The aim is to find the biaxial strain in the (001) plane that gives BaZrO3 (cubic perovskite) a density of 6.362 g/cm³, to within 0.010 g/cm³. Runs with PBEsol in CP2K settle the question. Runs are available only at the following settings: -2.25, -1.5, -0.75 and 0 %.

At 0 %, the starting point, the result is 6.159 g/cm³. So far the result is too low. It is known that stretching a crystal usually lowers its density, which points the search toward -1.5 %. That run gives 6.297 g/cm³. The last two runs, joined by a straight line, give an estimate of about -2.21 %. The next run therefore goes to -2.25 %, the nearest available setting, giving 6.367 g/cm³. The result lies within the tolerance, and the search is finished.

Here is the full list of runs, kept in the order in which they were made.

```
strain (%)  density (g/cm³)
0                     6.159
-1.5                  6.297
-2.25                 6.367
```